Finding the biaxial strain in the (0001) plane at which WMo3N4 (P6_3mc) reaches a target volume per atom

Calculations with r2SCAN in the unnamed code were used to determine the biaxial strain in the (0001) plane at which WMo3N4 (P6_3mc) attains a volume per atom of 9.90 Å³, within 0.03 Å³. Within this study, runs can be made at -2, -1, 0, +1 and +2 % and at no other setting.

At 0 %, the initial calculation yields 10.06 Å³.

At this stage the result was too high. It is known that stretching a crystal usually gives it more volume, so −1 % was chosen next, giving 9.92 Å³. Since this result is within the tolerance, no further runs were needed. In total, the search took two runs.